# GaAlN2 (Cm): finding the biaxial strain in the (100) plane that gives a chosen minimum direct gap

This section determines the biaxial strain in the (100) plane at which GaAlN2 (Cm) attains a minimum direct gap of 2.937 eV, with a tolerance of 0.004 eV. All runs use PBE in VASP. The available runs are limited to -3.6, -2.4, -1.2 and 0 %.

The search starts at −2.4 %, where the value is 2.928 eV. This is too low. One run does not show which way to go, so a second run follows at −3.6 %. It gives 2.939 eV. At −3.6 %, the value of 2.939 eV lies within the tolerance. The search ends after two runs. Interpolation puts the setting for exactly 2.937 eV at about −3.38 %.